The aim is to find the biaxial strain in the (001) plane for which OsMo3 (Pm-3n) has a strain normal to the plane of 1.930 %, with a tolerance of 0.200 %. Each run is a calculation with PBEsol in the unnamed plane-wave code. Keep in mind that runs exist for -2.4, -1.2, +1.2 and +2.4 % only.

We start at +2.4 %, which gives -1.567 %.

Given that the value is too low and that a crystal that is stretched in a plane usually gets thinner across it, the appropriate next setting is -1.2 %. It yields 0.874 %.

A straight line through the last two runs reaches the target at about -2.8 %. The nearest setting available is -2.4 %, which gives 1.860 %.

Since this is within the tolerance, the search is complete.